Which of the crystals that contain iron has the wanted net spin moment per atom

Goal: a net spin moment per atom of 1.10 μB, to within 0.06 μB. The candidates are 10 crystals that contain iron. PBEsol calculations in the unnamed plane-wave code are run for one at a time. From earlier calculations, we already have the density of states near the Fermi level for each candidate:

```
candidate          DOS within 0.2 eV of the Fermi level (states/eV per atom)
Al2Fe6C (P4/mmm)                                                         0.9
Fe6CoPt (R-3m)                                                           0.7
ScFeBC (P4mm)                                                            0.6
MnFe2Ni4Pd (Pmmm)                                                        0.9
Mn2FeAuO6 (R3)                                                           0.3
SrHfFe2O6 (R32)                                                          0.4
SrFeTeO (Cmcm)                                                           0.6
Fe2Co3Ag3 (P4mm)                                                         0.8
V3Fe3Co2 (P-4m2)                                                         0.8
FeNiP4 (P2/m)                                                            0.2
```

Among crystals that contain iron, a higher density of states near the Fermi level mostly goes with a larger net spin moment per atom. Earlier results show this. We use it to pick the next candidate.

The first candidate is V3Fe3Co2. Its net spin moment per atom comes out at 1.03 μB. Below target, so the search turns to a higher density of states near the Fermi level. Al2Fe6C has 0.9 states/eV per atom and gives 1.08 μB. Close enough. This is the crystal with a result near 1.10 μB, and no more candidates are needed.